Dependence of the lattice parameter a of PdTe (NiAs type) on pressure

For PdTe (NiAs type), the pressure is sought at which the lattice parameter a equals 4.177 Å, with a tolerance of 0.002 Å. The values are obtained from calculations with PBE in VASP. Results can be obtained at 0, 1, 2 and 3 GPa, and at no other settings.

At 0 GPa, the first run produces a value of 4.214 Å.

It is known that pressure usually shortens the lattice parameters. As the value at this stage is too high, the search proceeds to 1 GPa, which gives 4.200 Å.

A straight line fitted to the last two values meets the target at approximately 2.6 GPa. The run at 3 GPa, the setting closest to this estimate, returns 4.176 Å.

This agrees with the target within the tolerance, so no further calculation is required.

The runs described above are listed in the following table in the order in which they were carried out.

```
pressure (GPa)  a (Å)
0               4.214
1               4.200
3               4.176
```